To find a crystal among 11 crystals that contain tellurium whose minimum direct gap is 1.530 eV, within 0.050 eV, we run PBE+D3(BJ) calculations in GPAW 26.7.0 for one candidate at a time.

The table below lists the mean nearest-neighbour distance of each candidate, taken from earlier calculations.

```
candidate,structure,mean nearest-neighbour distance (Å)
As2Te2S,C2/m,2.63
CuTe2I,P2_1/c,2.57
CdPbTe2,R3m,2.88
WTeS,P-3m1,2.52
Be4TeO7,F-43m,1.66
Al8Te2Se5S,P3m1,2.49
Ga8TeSe7,P3m1,2.48
Ga5InTe6,Cm,2.59
SbAsTeSe2,R3m,2.78
WMo3Te4Se4,P3m1,2.61
Sc2BiSbTe2Se4,Cm,2.79
```

In earlier results for crystals that contain tellurium, the mean nearest-neighbour distance and the minimum direct gap mostly move in opposite directions, those with a larger mean nearest-neighbour distance having a smaller minimum direct gap. We follow this trend in choosing.

We begin with Al8Te2Se5S, which gives 1.295 eV. Since the result is too low, we move to Ga8TeSe7, whose mean nearest-neighbour distance of 2.48 Å is smaller. Its result is 0.565 eV. The result for Ga8TeSe7 moved away from the target, against the rule of thumb, so the mean nearest-neighbour distance is evidently not all that matters. Being below the target, this points to a smaller mean nearest-neighbour distance, so we try Be4TeO7 at 1.66 Å. It yields 1.528 eV. This is the crystal that was sought, so the search ends here.